## Finding the share of Cd replaced by Mg at which ZnCdSe2 (P3m1) reaches a target volume per atom

The goal is a volume per atom of 25.06 Å³ for ZnCdSe2 (P3m1), within 0.06 Å³, by adjusting the share of Cd replaced by Mg. The runs below were done with PET-MAD-S 1.6 in UPET 0.3.1. Of all the settings one might want, only 0, 25, 50, 75 and 100 % can actually be computed.

A first run at 100 % comes out at 24.54 Å³. At an end of the range, the first value was too low. There is nothing further out to try, so the search steps inward to 50 %, where the value is 25.09 Å³. That is within the tolerance, so 50 % is the answer, with a value of 25.09 Å³. The search took two runs.